The goal is a crystal with a lattice parameter b of 6.9228 Å, within 0.0200 Å. The candidates are 10 crystals of space group P1 that contain bromine. We compute them one after another with PET-MAD-S 1.6+D3(BJ) in UPET 0.3.1. Each candidate is listed with its known mean atomic mass.

```
candidate   mean atomic mass (u)
Zr2Br7Cl                    77.7
Be4I5Br3                    75.9
Ti2Br3Cl5                   51.3
ZrHfBr3Cl5                  68.7
Zr2Br3Cl5                   59.9
HfTiBrCl7                   55.4
Zr2Br5Cl3                   68.8
YTaBr2Cl6                   64.2
Nb2Br3Cl5                   60.3
HfTiBr5Cl3                  73.2
```

The choice of candidates follows a trend in earlier results for crystals of space group P1 that contain bromine. There, a higher mean atomic mass mostly comes with a larger lattice parameter b. Ti2Br3Cl5 is calculated first. The result is 6.2884 Å. The result is too low. We therefore pick a crystal with a higher mean atomic mass: Be4I5Br3, at 75.9 u. It gives 6.9204 Å. With this result inside the tolerance, the search identifies this crystal and stops.